## Minimum direct gap of KBr (rock salt) as a function of pressure

The aim is to set the pressure so that KBr (rock salt) reaches a minimum direct gap of 5.24 eV, to within 0.02 eV. Calculations with r2SCAN in VASP are used for this. Calculations can be run at 0, 1, 2 and 3 GPa, and at no other setting.

At 2 GPa, the starting point, the value is 5.37 eV. The value is above the target. To find out which way to move, we add a run at 0 GPa. This gives 5.07 eV.

From the last two runs, a linear estimate gives roughly 1.1 GPa. The closest setting we can use is 1 GPa. There the value is 5.23 eV. That is close enough to 5.24 eV. The search stops after three runs.